# Selecting from crystals of four elements a crystal with a chosen volume per atom

Here the search runs over 9 crystals of four elements. The aim is a volume per atom of 22.8 Å³, within 0.5 Å³, and each candidate is calculated separately with PBEsol in VASP 6.6.1.

The following table lists the known mean atomic mass of every candidate.

| candidate | structure | mean atomic mass (u) |
|---|---|---|
| Ba3CaRu2S9 | P-3m1 | 63 |
| MgCdHgO3 | Cmc2_1 | 64 |
| Ga2CuPt4Re | R-3m | 146 |
| AlIn2Sb2P | P3m1 | 89 |
| LuYP2O8 | I-4m2 | 38 |
| LiAl2AgO4 | P-6m2 | 29 |
| Al2Ga3Sb2P3 | R3m | 60 |
| B3SbAs2N2 | P3m1 | 42 |
| AlGaAu6Cl12 | R-3m | 85 |

Among crystals of four elements, a higher mean atomic mass has mostly gone together with a larger volume per atom in earlier results, and the search makes use of this.

For MgCdHgO3, the first candidate, the calculation gives a volume per atom of 15.1 Å³. Since the value is too low, the next candidate is AlIn2Sb2P, with a higher mean atomic mass of 89 u. Its result is 29.6 Å³. A straight line through the last two results puts the target at a mean atomic mass of about 77 u. Of the remaining candidates, AlGaAu6Cl12 comes nearest, at 85 u, and it gives 22.8 Å³. Its result lies within the tolerance of the target, so this is the crystal sought, found after three runs.